On the dependence of the Young's modulus of MgSe (zinc blende) on share of Se replaced by S

This section determines the share of Se replaced by S at which MgSe (zinc blende) attains a Young's modulus of 44.7 GPa, within 0.4 GPa, using PBEsol calculations carried out in GPAW. Calculations are available at 0, 25, 50 and 100 % and at no other settings.

Starting at 25 % gives a value of 42.5 GPa. The value falls short of the target, but one run alone does not reveal which way the setting should change. A second run at 100 % gives 49.2 GPa. According to a straight line through the two most recent results, the target lies at about 50 %. Since the nearest setting available is 50 %, the next run is made there and gives 44.5 GPa. Here the result agrees with the target of 44.7 GPa to within the tolerance, and the search closes after three runs.